For ZnCd2Te3 (I-4m2), the biaxial strain in the (001) plane is sought at which the volume per atom equals 34.05 Å³, with a tolerance of 0.04 Å³. The values are obtained from calculations with MACE-MPA-0 in MACE. The set of permitted settings comprises -3, -2, -1 and 0 % and nothing beyond these.

The first run, at 0 %, gives 34.34 Å³. It is known that stretching a crystal usually gives it more volume. As the value at this stage is too high, the search proceeds to −2 %, which gives 33.78 Å³. A straight line through the last two runs reaches the target at about −1.0 %. The nearest available setting is −1 %, which gives 34.06 Å³. The value falls within the accepted tolerance, which brings the search to an end after three runs.

For reference, the runs are tabulated below in the order of their execution.

<table>
<tr><th>strain (%)</th><th>volume per atom (Å³)</th></tr>
<tr><td>0</td><td>34.34</td></tr>
<tr><td>−2</td><td>33.78</td></tr>
<tr><td>−1</td><td>34.06</td></tr>
</table>